### Selecting one of the crystals that contain tellurium by its band gap

Which of 12 crystals that contain tellurium reaches a band gap of 1.259 eV, within 0.100 eV? To answer this, I computed the band gap of one candidate at a time with GLLB-SC in GPAW. I took the crystal structures from earlier relaxations performed with PBE.

The following table lists the mean atomic mass, already known for every candidate.

```
candidate      structure  mean atomic mass (u)
CdHg5Te6              C2                156.75
SrTe           rock salt                107.61
Mg2Cd2Te3Se         Pmm2                 91.90
Mg3Cd5Te8           Amm2                103.49
Mg4Te2SeS             Pm                 57.93
W2TeO9              Cmmm                 53.27
Pb4TeS3             C2/m                131.57
BeCd2TeSe2          P3m1                 86.56
ZnCd2Te3            P3m1                112.17
Mg2Zn2Te3Se         Pmm2                 80.14
Cd3TeSeS            Imm2                 95.98
MgTe         zinc blende                 75.95
```

For crystals that contain tellurium, previous results indicate that the band gap is mostly smaller when the mean atomic mass is higher. This guided my selection. I started the search with BeCd2TeSe2, whose band gap came out as 1.764 eV. This is too high, so I turned to a crystal with a higher mean atomic mass: Mg3Cd5Te8, whose mean atomic mass is 103.49 u. It gave 2.157 eV. The calculation for Mg3Cd5Te8 departs from the rule of thumb, moving away from the target. Other factors besides the mean atomic mass evidently play a role. I proceeded with the search. With the result too high, I selected Pb4TeS3, which has a higher mean atomic mass of 131.57 u. It yielded 1.312 eV. The crystal thus meets the criterion, and the search was complete after three runs.